## Pressure and the volume per atom of MgZr2Hf (Pmm2)

This search looked for the pressure that brought the volume per atom of MgZr2Hf (Pmm2) to 20.5 Å³, within 0.1 Å³, using PBEsol calculations in VASP. The calculations could be set up only at the following settings: 0, 2, 4, 6 and 8 GPa.

The first run, at 0 GPa, gave 21.9 Å³. The value so far was too high. Since pressure lowers the volume per atom, the next run used 4 GPa, which gave 20.9 Å³. From the last two runs, a linear estimate placed the target near 5.6 GPa. The closest setting that could be used was 6 GPa, where the value was 20.5 Å³. That value was close enough to 20.5 Å³, and the search stopped there, having taken three runs.

All runs described above are listed below in the order in which they were carried out.

```
pressure (GPa)  volume per atom (Å³)
0                               21.9
4                               20.9
6                               20.5
```